**The maximum atomic spin moment of films with (001) faces: picking a crystal that meets a target**

Our goal is a crystal with a maximum atomic spin moment of 4.083 μB, allowing 0.050 μB either way. There are 8 films with (001) faces to choose from, and each calculation, done with PBEsol+SOC in VASP, covers one of them. All crystal structures were first relaxed with PBEsol, and the calculations were then done on those structures. Here is the density of states near the Fermi level of each candidate, taken from earlier calculations.

```
candidate	crystal structure	film	DOS within 0.2 eV of the Fermi level (states/eV per atom)
AlFe4Si2(001)	–	10 Å, Si at the surface	0.6
TiNbCo(001)	–	10 Å, Nb at the surface	1.3
ZrTiCo(001)	–	10 Å, Zr at the surface	1.1
Al3Fe4(001)	–	10 Å, Al at the surface	0.7
Co4Ni(001)	C2/m	10.5 Å	1.3
TiVCo(001)	–	10 Å, V at the surface	1.5
YMnS2(001)	–	11 Å, Mn at the surface	0.4
Ti2Co(001)	–	10 Å, Ti at the surface	1.4
```

This trend holds for films with (001) faces in earlier results: a higher density of states near the Fermi level mostly comes with a smaller maximum atomic spin moment. It helps us decide which candidate to try.

As a first try we take AlFe4Si2(001). The calculated maximum atomic spin moment is 2.049 μB. Since the result is too low, YMnS2(001) comes next. Its density of states near the Fermi level of 0.4 states/eV per atom is lower. The calculation gives 4.075 μB. The calculation for YMnS2(001) gives 4.075 μB, which meets the target of 4.083 μB. In all, the search needed two runs.